To find the biaxial strain in the (111) plane that brings the mean nearest-neighbour distance of Ge (diamond) to 2.426 Å (within 0.003 Å), a series of Tersoff calculations was run in LAMMPS. Only the following settings can be checked: -2, -1, 0, +1 and +2 %.

First, at -2 %: 2.417 Å. The value so far is too low. Since stretching a crystal usually moves its atoms apart, the next run moves to 0 %, which gives 2.449 Å. From the last two points, a linear estimate places the target at about -1.4 %. The run at -1 %, the closest setting, returns 2.433 Å. Result of the search: no setting found. The target, 2.426 Å, falls between the values for the neighbouring settings -2 % and -1 %, and neither is close enough. -1 % is nearer, at 2.433 Å. Interpolating linearly, the target would be reached at about -1.4 %.